Control of the volume per atom of Mo3SnS8 (Imm2) through the biaxial strain in the (010) plane

At which biaxial strain in the (010) plane does the volume per atom of Mo3SnS8 (Imm2) come to 18.589 Å³, within 0.030 Å³? We answered this with PBE+D3(BJ) calculations in the unnamed code. Only 0, +0.75, +1.5 and +2.25 % are available as settings for the runs.

A first calculation at +2.25 % yields 19.207 Å³.

The current result is too high. Because stretching a crystal usually gives it more volume, the search moved to +1.5 %, which gave 18.994 Å³.

The linear estimate is +0.07 %. The nearest setting we can use is 0 %. It gives 18.573 Å³.

The result is close enough to 18.589 Å³, so no further runs were needed.

We list the runs in the table below. They appear in the order in which they were made.

```
strain (%)  volume per atom (Å³)
2.25                      19.207
1.5                       18.994
0                         18.573
```